This section determines the strain along [010] under uniaxial stress at which TiAl6W (C2/m) has a mean nearest-neighbour distance of 2.688 Å, to within 0.002 Å, using PBEsol calculations in VASP 6.6.1. I could run the calculations only at the following settings: -1.5, 0, +1.5 and +3 %.

The starting point was 0 %, where the value came out as 2.677 Å. The last result was too low, and because stretching a crystal usually moves its atoms apart, the following run used +1.5 %. It returned 2.689 Å. The result meets the target of 2.688 Å within the tolerance, which ended the search after two runs.